Calculations with PET-OMat-S in UPET were performed for one candidate at a time, to identify which of 11 crystals of space group P3m1 has a transverse speed of sound of 3.232 km/s within 0.100 km/s. For each candidate, the mean nearest-neighbour distance is available from earlier calculations and is given in the following table.

```
candidate	mean nearest-neighbour distance (Å)
AlCoAg2	2.5898
TaCrMo4N6	2.1530
AlGaBiSb	2.7281
ZrNbCN	2.2590
GaBPN	1.7879
Ga5InP6	2.3935
Mg3Zn2CdTe6	2.7535
Si5Ge6Pb	2.4510
Si12SnC3	2.1103
HfAl2W3C2	2.3102
Ga2InAs3	2.5184
```

Within crystals of space group P3m1, earlier results link a larger mean nearest-neighbour distance to a lower transverse speed of sound in most cases. The candidates were chosen on this basis.

The first candidate is Si12SnC3, with a transverse speed of sound of 4.341 km/s.

To lower the result, a candidate with a larger mean nearest-neighbour distance was selected: Si5Ge6Pb, with 2.4510 Å. It gives 2.812 km/s.

The linear estimate from the last two results is a mean nearest-neighbour distance of about 2.3574 Å. The closest remaining candidate is Ga5InP6, with 2.3935 Å, and it yields 3.281 km/s.

This crystal meets the criterion, and the search stops here.